### Which strain along [11-20] under uniaxial stress brings Al7Mo6 (R-3m) to the wanted volume per atom

At which strain along [11-20] under uniaxial stress does Al7Mo6 (R-3m) reach a volume per atom of 15.236 Å³, within 0.005 Å³? I worked this out with SevenNet-0 calculations in SevenNet. Runs are possible at -0.8, 0, +0.8 and +1.6 % and at no setting in between.

I started at -0.8 %, which gave 15.219 Å³.

With the current value too low, and given that stretching a crystal usually gives it more volume, the sensible next step was 0 %. It produced 15.234 Å³.

Since that falls inside the tolerance, no further runs were needed. In total it took two runs.